At which pressure does the minimum optical phonon frequency of Mo2C (Pbcn) reach 83.34 cm⁻¹, within 0.80 cm⁻¹? This question is answered by calculations with CHGNet 0.3.0 in the chgnet package. Calculations can be carried out only at the following settings: 0, 2.5, 5 and 7.5 GPa.

The run at 0 GPa serves as a starting point and gives 67.53 cm⁻¹. An extreme setting was tried first. Its result falls short of the target, which leaves settings on one side only. Next: 2.5 GPa, with 72.56 cm⁻¹.

A straight line through the last two runs reaches the target at about 7.9 GPa. The nearest available setting is 7.5 GPa, which gives 83.28 cm⁻¹. With this value the target of 83.34 cm⁻¹ is met within the tolerance, and the search is finished.

For reference, the following table summarises every run in the sequence in which it was performed.

```
pressure (GPa)  min. optical phonon at Γ (cm⁻¹)
0                                         67.53
2.5                                       72.56
7.5                                       83.28
```